Finding the thickness of a film with (11-20) faces that gives Mg4Se3S (P-6m2) a set ionisation energy

Find, with r2SCAN in the unnamed plane-wave code, the thickness of a film with (11-20) faces that gives Mg4Se3S (P-6m2) an ionisation energy of 6.12 eV within 0.03 eV. Runs are possible only at 4.5, 6.7, 8.9 and 11.1 Å.

Start at 8.9 Å, which gives 5.70 eV. This is too low. To find the direction, a second run at 4.5 Å gives 6.13 eV. This is within the tolerance of the target, so the search ends.